We seek the biaxial strain in the (100) plane that brings the density of states at the Fermi level of InTlAsBr (Fmmm) to 0.17 states/eV per atom, within 0.01 states/eV per atom, using PBEsol calculations in GPAW 26.7.0. Restriction: the setting is limited to -2, -1, 0, +1 and +2 %.

At 0 %, the first run gives 0.23 states/eV per atom.

Since the value is too high and one run cannot show the direction, the next run is at -2 %. It gives 0.28 states/eV per atom.

By a straight line through the last two points, the target lies at about +2.4 %. Next run at +2 %, the nearest possible setting, gives 0.17 states/eV per atom.

That meets the target of 0.17 states/eV per atom within the tolerance, so no further run is needed.

The runs, in order of execution:

```json
[
  {"strain (%)": 0, "DOS at the Fermi level (states/eV per atom)": 0.23},
  {"strain (%)": -2, "DOS at the Fermi level (states/eV per atom)": 0.28},
  {"strain (%)": 2, "DOS at the Fermi level (states/eV per atom)": 0.17}
]
```